The question is which of 15 crystals of space group R-3 has a minimum direct gap of 2.9 eV, within 0.2 eV. The minimum direct gap is calculated for one candidate at a time with PBE in CP2K.

The following table lists the candidates together with their formation energy, taken from earlier calculations.

```
candidate   formation energy (eV/atom)
Na2TaSbO6                       −2.012
Li2NbSbO6                       −1.965
SnPb6Te7                        −0.396
Tl6SeO6                         −0.587
LiNbO3                          −2.539
SiPbB2O6                        −2.158
Na3YCl6                         −2.086
La2ScAlO6                       −3.354
Li2MgSi2O6                      −2.347
SnPb6Se7                        −0.552
AlGaBi2O6                       −1.609
MgTiO3                          −2.896
K6InAuS4                        −0.839
SnPb6S7                         −0.535
Y6WO12                          −3.388
```

In earlier results for crystals of space group R-3, the formation energy and the minimum direct gap mostly move in opposite directions, a higher formation energy corresponding to a smaller minimum direct gap. This trend directs the search. Starting with LiNbO3, one obtains 4.0 eV. This is too high, so a crystal with a higher formation energy is taken next: Li2NbSbO6, with a formation energy of −1.965 eV/atom. It gives 2.9 eV. Since this crystal matches the target of 2.9 eV, the search concludes with it.